A sequence of runs with PBEsol in VASP is carried out to identify the share of Te replaced by Se at which the lattice parameter c of MgTe (wurtzite) equals 6.9761 Å within 0.0300 Å. The settings considered here are restricted to 0, 16.7, 66.7, 83.3 and 100 %.

At 0 %, a value of 7.4141 Å is obtained. The first calculation used the setting at one end of the range and gave a value above the target. The search was accordingly restricted to the remaining side, where 66.7 % yielded 6.9788 Å. The target is thus reached within the tolerance, and the search was completed after two runs.